Among 8 crystals that contain oxygen, one with a band gap within 0.2 eV of 3.4 eV is sought. Calculations are performed with PBE+SOC in the unnamed code for a single candidate at a time. The mean nearest-neighbour distance of each candidate is known from earlier calculations and is listed below.

```
candidate,structure,mean nearest-neighbour distance (Å)
LuYAl2O6,I-42m,1.9718
LiNbO2,P6_3/mmc,2.1352
YbO,rock salt,2.4022
HfSi2O6,C2,1.6656
Si2GeO6,C2,1.6449
LaAgO2,R-3m,2.1516
SnO2,P4_2/mnm,2.0890
TiSn3O8,I-42m,1.9737
```

Earlier results for crystals that contain oxygen show that those with a larger mean nearest-neighbour distance mostly have a smaller band gap. This guides the choice of candidates.

The search begins with HfSi2O6, which gives 5.0 eV. The value is above the target. A larger mean nearest-neighbour distance is therefore sought, and LuYAl2O6 (1.9718 Å) is calculated next, giving 3.8 eV. Drawing a straight line through the two most recent results, one expects the target at a mean nearest-neighbour distance of roughly 2.0739 Å. Among those left, SnO2 (2.0890 Å) is nearest, and its result is 0.7 eV. A straight line through the last two results puts the target at a mean nearest-neighbour distance of about 1.9869 Å. Of the remaining candidates, TiSn3O8 comes closest, at 1.9737 Å, and gives 1.8 eV. The screening stops here without a result. Taken together, the computed values and the selection rule indicate a mean nearest-neighbour distance between 1.9718 Å and 1.9737 Å for the wanted crystal, and none of the candidates still untried lies in that range. The value closest to the target of 3.4 eV was 3.8 eV, obtained for LuYAl2O6.